The search concerns 9 sheets that contain bromine. The aim is to find one with an ionisation energy of 7.273 eV ± 0.080 eV, calculating the candidates one at a time with HSE06 in VASP. The structures used here are those obtained by relaxation with rev-vdW-DF2.

Values of the band gap from earlier calculations are given below for all candidates.

| candidate | form | band gap (eV) |
|---|---|---|
| CrBr3 | 2 layers | 2.96 |
| MnZnBr4 | 2 layers | 3.70 |
| Sn2AsBr | 2 layers | 0.80 |
| FeBr3 | 2 layers | 2.09 |
| VBr3 | single layer | 2.50 |
| CrSBr | 2 layers | 1.83 |
| CdBr2 | parallel, Br over Br | 4.33 |
| GePbPBr | 2 layers | 1.06 |
| CoNiBr4 | 2 layers | 2.69 |

The choice is guided by earlier results for sheets that contain bromine. In these, a larger band gap mostly accompanies a higher ionisation energy.

The first candidate is Sn2AsBr. Its ionisation energy comes out as 5.393 eV. The result falls short of the target. The next candidate should have a larger band gap, and CrBr3, at 2.96 eV, is chosen. It yields 7.462 eV. By a linear estimate from the last two results, the target corresponds to a band gap near 2.76 eV. CoNiBr4, with 2.69 eV, is the closest remaining candidate and gives 7.243 eV. The result matches the target of 7.273 eV within the tolerance. This crystal is the one looked for.